Which of 10 crystals that contain tungsten comes to a maximum zone-centre phonon frequency without LO shift of 740 cm⁻¹, give or take 20 cm⁻¹? To find out, PET-OMAD-S calculations in UPET are run for one candidate at a time.

For each candidate, the table gives the mean atomic mass, which is known in advance.

```
candidate   structure  mean atomic mass (u)
Ti3Al2W3C4       P3m1                    66
ReW         CsCl type                   185
WSe3             Imma                   105
ZrVWC3           P3m1                    60
WSe3           P2_1/c                   105
BaMgWMoO8         I-4                    47
PtIrW2           Pmm2                   189
NbW2           I4/mmm                   154
SrCaW2S6       P4/mmm                    69
HfTi3WC5          R3m                    57
```

Within crystals that contain tungsten, previous results suggest that a higher mean atomic mass usually comes with a lower maximum zone-centre phonon frequency without LO shift, so the mean atomic mass serves as a guide. The crystal PtIrW2 comes first, and its maximum zone-centre phonon frequency without LO shift turns out to be 189 cm⁻¹. To bring the result up, a crystal with a lower mean atomic mass is needed, and SrCaW2S6, with a mean atomic mass of 69 u, gives 483 cm⁻¹. That is too low, so a crystal with a lower mean atomic mass is chosen next: BaMgWMoO8, whose mean atomic mass is 47 u. It gives 879 cm⁻¹. The last two results, taken on a straight line, point to a mean atomic mass of about 55 u, so HfTi3WC5 is chosen, whose mean atomic mass of 57 u is closest among those left. It gives 712 cm⁻¹. After four runs, the closest result remains that of HfTi3WC5, at 712 cm⁻¹. The search rule and the values obtained so far indicate that the wanted crystal has a mean atomic mass between 47 u and 57 u, and as no untried candidate lies in that range, the search ends without a match.